# Identifying a crystal among crystals that contain arsenic with a required maximum zone-centre phonon frequency without LO shift

The aim is to find, among 10 crystals that contain arsenic, a crystal whose maximum zone-centre phonon frequency without LO shift is 870.41 cm⁻¹ to within 20.00 cm⁻¹. Candidates are calculated one after another using PET-MAD-S 1.6 in UPET 0.3.1. Earlier calculations provide the mean nearest-neighbour distance for every candidate, as given in the following table.

```
candidate     structure  mean nearest-neighbour distance (Å)
Al6InAs2N5         Imm2                                2.006
ScGaAs2            R-3m                                2.682
Y2Al3As2           C2/m                                2.733
Cu4SbAs            P4mm                                2.509
Al5As4P              Cm                                2.427
SrHfAs6              Cm                                2.577
GaIn4Sb3As2        Imm2                                2.636
Al5Sb2As3          Imm2                                2.506
AlGa2AsN4            Pm                                1.899
ZnSnAsP      I2_12_12_1                                2.445
```

The selection is guided by a trend seen in earlier results for crystals that contain arsenic: those with a larger mean nearest-neighbour distance tend to have a lower maximum zone-centre phonon frequency without LO shift.

1. For the first candidate, Cu4SbAs, the maximum zone-centre phonon frequency without LO shift comes out as 209.06 cm⁻¹.
2. Since the value falls short of the target, the next candidate has a smaller mean nearest-neighbour distance. This is AlGa2AsN4 (1.899 Å), which yields 877.17 cm⁻¹.

This is the crystal that was sought, and the search ends here.